Selection among crystals that contain sulfur by minimum direct gap

The task is to find, among 11 crystals that contain sulfur, one with a minimum direct gap within 0.1 eV of 1.6 eV. Each candidate requires a separate HSE06@PBE calculation in GPAW. Crystal structures were relaxed beforehand with r2SCAN. The mean atomic mass of each candidate is already known and is listed below.

```json
[
  {"candidate": "Mg2Hg2Te3S (Pmm2)", "mean atomic mass (u)": 108},
  {"candidate": "Zn2SeS (Pmn2_1)", "mean atomic mass (u)": 60},
  {"candidate": "Pb8Se5S3 (Pmm2)", "mean atomic mass (u)": 134},
  {"candidate": "La3AgSiS7 (P6_3)", "mean atomic mass (u)": 65},
  {"candidate": "Cd6TeS5 (C2)", "mean atomic mass (u)": 80},
  {"candidate": "LuAlGa2S6 (R3)", "mean atomic mass (u)": 53},
  {"candidate": "CaAlInTe2S2 (C2)", "mean atomic mass (u)": 72},
  {"candidate": "Ag3PS4 (Pmn2_1)", "mean atomic mass (u)": 60},
  {"candidate": "ZrGe2S2O4 (P1)", "mean atomic mass (u)": 41},
  {"candidate": "Zn2SeS (R3m)", "mean atomic mass (u)": 60},
  {"candidate": "Mg3ZnS4 (P4/mmm)", "mean atomic mass (u)": 33}
]
```

In earlier results for crystals that contain sulfur, the minimum direct gap mostly falls as the mean atomic mass rises: a higher mean atomic mass goes with a smaller minimum direct gap. The candidates are chosen accordingly. Calculation begins with ZrGe2S2O4, which gives 3.8 eV. Since the value lies above the target, Mg2Hg2Te3S is chosen for its higher mean atomic mass of 108 u. It yields 1.1 eV. Too low. Next: Cd6TeS5, with a lower mean atomic mass (80 u). Result: 1.6 eV. This crystal is the one sought, and the search ends after three runs.